Task: among 11 crystals of space group P4mm that contain oxygen, identify one whose minimum direct gap is 3.276 eV to within 0.070 eV. The minimum direct gap is obtained with HSE06 calculations in VASP, one crystal at a time. All structures were first relaxed using PBEsol. The table gives the known mean atomic mass of each candidate.

```
candidate   mean atomic mass (u)
TiSnO3                        43
SrTi2PbO6                     49
SrCaTi2O6                     32
TiPbSO2                       64
AgBiO2                        87
Ti2SnPb3O9                    65
ScBiO3                        60
SrCaTiSnO6                    39
NaNbO3                        33
BaCaTi2O6                     37
Ta3SbO10                      59
```

We are guided by earlier results for crystals of space group P4mm that contain oxygen: where the mean atomic mass is higher, the minimum direct gap is mostly smaller.

Starting with BaCaTi2O6, the calculated minimum direct gap is 3.747 eV. The value is too high. Moving to a higher mean atomic mass, SrTi2PbO6 (49 u) gives 3.285 eV. That is close enough to the target, so this crystal is the answer.